Minimum optical phonon frequency as a selection criterion for crystals of space group P3m1

The task is to find, among 13 crystals of space group P3m1, one with a minimum optical phonon frequency of 72.62 cm⁻¹ to within 5.00 cm⁻¹. Candidates are calculated one by one with PBEsol in GPAW 26.7.0.

The following table gives, for each candidate, the mean nearest-neighbour distance as found in earlier calculations.

| candidate | mean nearest-neighbour distance (Å) |
|---|---|
| BaSiBH | 1.79 |
| LiGaTe2 | 2.76 |
| GaIn2Sb3 | 2.73 |
| Si5Ge | 2.36 |
| Al3As2P | 2.41 |
| ZrGeC2 | 2.03 |
| MgZn2Se3 | 2.46 |
| TaNbC | 2.18 |
| Cd6TeSe3S2 | 2.59 |
| Zn6TeSe3S2 | 2.39 |
| B3BiSbAs | 2.17 |
| VGaC2 | 1.95 |
| BeCd2Se3 | 2.43 |

Within crystals of space group P3m1, earlier work shows that a lower minimum optical phonon frequency is mostly found together with a larger mean nearest-neighbour distance, and candidates are chosen accordingly. Zn6TeSe3S2 is taken first. Its minimum optical phonon frequency is 30.64 cm⁻¹. The value lies below the target, so B3BiSbAs, whose mean nearest-neighbour distance of 2.17 Å is smaller, is calculated next, giving 69.74 cm⁻¹. With the target of 72.62 cm⁻¹ met within the tolerance, the search ends here, after two runs, with this crystal.